**Screening crystals that contain tellurium for a target maximum zone-centre phonon frequency without LO shift**

This search aims to find which of 13 crystals that contain tellurium reaches a maximum zone-centre phonon frequency without LO shift of 322.3 cm⁻¹, to within 6.0 cm⁻¹. The calculations use Stillinger-Weber in LAMMPS, one crystal after another.

Previous calculations supply the starting point here, namely the bulk modulus of each candidate:

| candidate | bulk modulus (GPa) |
|---|---|
| Zn2Hg2Te3Se (Pm) | 52 |
| CdHg2Te2S (P3m1) | 49 |
| Hg5TeSe4 (I-4m2) | 49 |
| Cd6TeSe2S3 (P3m1) | 55 |
| Zn2HgTe3 (P1) | 62 |
| Zn4Hg2Te3Se3 (P3m1) | 59 |
| Zn3Te2Se (I-4m2) | 67 |
| Zn5Te2Se3 (R3m) | 78 |
| Cd6HgTe6Se (Cm) | 44 |
| Hg2TeSe (P3m1) | 46 |
| Cd8TeSe3S4 (P3m1) | 56 |
| Cd3HgTeS3 (Cm) | 57 |
| Zn5HgTeS5 (P3m1) | 86 |

Past results for crystals that contain tellurium suggest that a higher bulk modulus mostly comes with a higher maximum zone-centre phonon frequency without LO shift. The search leans on that tendency when picking candidates. The calculation begins with Zn2HgTe3 and returns 239.3 cm⁻¹. The value lies below the target. A higher bulk modulus is needed, and Zn5Te2Se3, with 78 GPa, gives 321.4 cm⁻¹. This result is close enough to the target of 322.3 cm⁻¹, which makes this crystal the one sought.